### Search over share of In replaced by Ga for a target mean nearest-neighbour distance in AlIn2As3 (Pm)

For AlIn2As3 (Pm), we vary the share of In replaced by Ga until the mean nearest-neighbour distance matches 2.4819 Å within 0.0030 Å. All runs use PBEsol in GPAW. The available settings are limited to 0, 25, 50, 75 and 100 %.

Our starting point is 75 %, with a result of 2.4692 Å. The value falls short of the target. To find the direction, we run a second calculation at 100 %, which gives 2.4601 Å. The last two runs define a straight line that meets the target at about 40 %. We therefore calculate at 50 %, the nearest option, which gives 2.4799 Å. This satisfies the tolerance, and the search concludes.